The task is to find the strain along [110] under uniaxial stress at which the transverse strain of CaC2 (I4/mmm) reaches 0.390 %, within 0.040 %. This is determined by calculations with r2SCAN in VASP. Runs are limited to -3, -1.5, +1.5 and +3 %.

The first run, at -1.5 %, gives 0.190 %. So far the value is too low. It is known that a crystal that is stretched in one direction usually shrinks across it. The next setting is therefore -3 %, which gives 0.388 %. This is within the tolerance, and the search ends.